A search among crystals of space group R3m for a wanted value of formation energy

Among 14 crystals of space group R3m, I looked for one with a formation energy of 0.444 eV/atom (within 0.100 eV/atom), calculating candidates one by one with PBEsol in Quantum ESPRESSO 7.5. For guidance, the table gives the known mean atomic mass of every candidate.

| candidate | mean atomic mass (u) |
|---|---|
| Ta3GeSnC3 | 96.3 |
| Al3B2N5 | 17.3 |
| HfNb4C2N3 | 61.6 |
| Al4SbAs3 | 56.8 |
| HfGe2Sn | 110.6 |
| ZrHf2TiN4 | 69.0 |
| CsLiTa2O6 | 59.8 |
| Hf5AlSiC3 | 98.4 |
| GaIn4Sb2P3 | 86.5 |
| MgCd2HgO4 | 64.2 |
| Mg3ZnSiSnO8 | 29.5 |
| Si5Sn3Pb6 | 124.3 |
| Li2Mg2CO | 15.1 |
| AlGaIn2Cd2O8 | 48.5 |

The choice of the next candidate is guided by earlier results for crystals of space group R3m, in which a higher mean atomic mass mostly coincided with a higher formation energy.

The calculation for HfNb4C2N3, the first candidate, gives -1.116 eV/atom. The value is too low. Moving to a higher mean atomic mass, the next candidate was HfGe2Sn, with 110.6 u, and it gave -0.073 eV/atom. Too low, so Si5Sn3Pb6 was next, as its mean atomic mass of 124.3 u is higher. The result was 0.357 eV/atom. This is the crystal in question, and the search ends after three runs.